### Finding the pressure that gives HfTiO4 (P-4m2) the wanted change in volume per atom

So here's the problem: for HfTiO4 (P-4m2), what pressure gives a change in volume per atom of -4.1 %, to within 0.3 %? We'll work it out with PET-MAD-S 1.6 calculations in UPET. The set of possible runs is limited to 3, 6, 9 and 12 GPa.

Starting at 12 GPa, the result is -5.8 %.
So the opening run was at the edge of the range, and it gave too low a value. There is no room to go further out, which means every remaining candidate is on one side. We take 6 GPa next and get -3.2 %.
A straight line through the last two results hits the target at roughly 8.1 GPa. The nearest setting to that is 9 GPa, which gives -4.6 %.
Between 6 GPa and 9 GPa there is no other setting to try, and the target of -4.1 % lies between their results. Neither is within the tolerance. The best we have is 9 GPa, with -4.6 %. A straight-line interpolation suggests the target would sit near 7.9 GPa.

Here are all the runs described above, in the order they were made.

| pressure (GPa) | change in volume (%) |
|---|---|
| 12 | -5.8 |
| 6 | -3.2 |
| 9 | -4.6 |